Which of 8 crystals of space group I2_12_12_1 that contain germanium has a Young's modulus of 58.63 GPa, within 3.00 GPa? Candidates are calculated one after another with PET-OMat-S, run in UPET.

Earlier calculations give the following values of mean nearest-neighbour distance for the candidates.

| candidate | mean nearest-neighbour distance (Å) |
|---|---|
| GeSn2Pb | 2.7855 |
| SiGe | 2.4013 |
| SiGePbC | 2.1812 |
| GeSn2C | 2.2817 |
| ZnGeSbP | 2.4749 |
| Sr2Au3PdGe4 | 2.7600 |
| SiGeSn2 | 2.5692 |
| Si2GeC | 2.0717 |

Among crystals of space group I2_12_12_1 that contain germanium, a larger mean nearest-neighbour distance has mostly gone with a lower Young's modulus in earlier results. The choice is guided by this. The search starts with SiGeSn2, for which a Young's modulus of 76.00 GPa is obtained. To bring the result down, Sr2Au3PdGe4 is calculated next, with a larger mean nearest-neighbour distance of 2.7600 Å. It gives 60.22 GPa. With 60.22 GPa, Sr2Au3PdGe4 meets the target. This took two runs.